### Screening crystals that contain sodium for a target elastic constant C12

Calculations with MACE-MPA-0 in MACE, one candidate at a time, are used to find which of 9 crystals that contain sodium has an elastic constant C12 of 12.3 GPa, allowing 3.0 GPa. Earlier calculations already provide the mean nearest-neighbour distance of each candidate, listed in the table below.

```
candidate,structure,mean nearest-neighbour distance (Å)
NaLaRu2O6,P4/mmm,2.127
Na3CuCl4,P-43m,2.509
NaBiO3,R3c,2.162
NaCu3SO,R3m,1.949
Na3CuI4,P-43m,2.834
Na2TaAsO6,R-3,1.985
Na4ZnAsP,R3m,2.655
Na3CuBr4,P-43m,2.642
NaSr2BrO6,Fm-3m,2.050
```

Earlier results for crystals that contain sodium offer a useful guide: among them, a larger mean nearest-neighbour distance mostly goes with a lower elastic constant C12. That pattern shapes the choice of which candidate to try. The calculation begins with NaSr2BrO6 and returns 49.0 GPa. The value lies above the target. A larger mean nearest-neighbour distance is needed, and Na3CuCl4, with 2.509 Å, gives 20.9 GPa. Following a straight line through the last two points leads to a mean nearest-neighbour distance of about 2.649 Å. The best match left is Na4ZnAsP, with 2.655 Å, and the calculation returns 18.3 GPa. Since the value is above the target, the search moves to a crystal with a larger mean nearest-neighbour distance, namely Na3CuI4 (2.834 Å), which gives 14.0 GPa. That is within the tolerance, so this crystal is the one the search was looking for, found after four runs.